For HC4NCl (P-1) I look for the pressure that brings the band gap to 3.03 eV within 0.05 eV. The runs are DSH calculations done in VASP 6.6.1. The structures used here had been relaxed beforehand with HSE06+D3, not with the method of the calculations themselves. The available settings are limited to 0, 2, 4 and 6 GPa. No other settings can be run.

Beginning with 0 GPa, I get 3.15 eV.

The first run used a setting at one end of the available range, and its result was too high. Only the settings on one side of it are left, so I run 4 GPa next. It gives 2.77 eV.

From the last two runs, a straight line points to about 1.3 GPa. At 2 GPa, the nearest available setting, the result is 2.89 eV.

Since the settings 0 GPa and 2 GPa are adjacent and bracket 3.03 eV without either coming within the tolerance, no setting satisfies the target. I take 0 GPa, with 3.15 eV, as the closest result. Linear interpolation between the two suggests about 0.9 GPa.